The aim is to find the pressure at which the lattice parameter b of In4SiO8 (C2/m) reaches 3.1286 Å, within 0.0020 Å. Calculations with PBEsol in Quantum ESPRESSO 7.5 answer this. Each calculation must use one of the settings 0, 1.5, 3 and 4.5 GPa. Settings outside this list are not available.

The initial setting is 0 GPa. It gives 3.1764 Å. The last result was too high. The correction follows from the fact that pressure usually shortens the lattice parameters. The next run was made at 3 GPa. This gave 3.1407 Å. A linear estimate puts the target at roughly 4.0 GPa. The nearest setting, 4.5 GPa, gives 3.1278 Å. This result lies within the tolerance, so the search ends here.